The target is a minimum direct gap of 1.834 eV for ZrHfTi2O8 (Pmmm), to within 0.006 eV. Runs with PBE in CP2K at different values of the biaxial strain in the (001) plane are used to locate it. The available settings for this search are -2, -1, 0, +1 and +2 %, so the answer has to be taken from these alone.

Starting at 0 %, we obtain 1.809 eV. The first value is too low. A run at +2 % is needed to establish the direction, and it gives 1.742 eV. Based on a linear estimate through the last two runs, the target should lie at about -0.7 %. At -1 %, the nearest available setting, the result is 1.835 eV. The result is close enough to the target of 1.834 eV, and the search stops after three runs.